I wanted to find the pressure at which YbMnReSb2 (P3m1) has a density of 9.72 g/cm³ (tolerance 0.02 g/cm³), so I ran VASP 6.6.1 with PBE at several settings. I can't choose the setting freely. The runs can be done at 0, 1, 2 and 4 GPa and at no other values.

The first calculation was at 0 GPa. It came out at 9.47 g/cm³.

The last result was too low, and since pressure raises the density, 1 GPa was the sensible next setting. That run gave 9.60 g/cm³.

From a linear estimate based on the last two results, the target should lie near 1.9 GPa. I ran the closest available setting, 2 GPa, and got 9.72 g/cm³.

Close enough to the target, so I stopped here.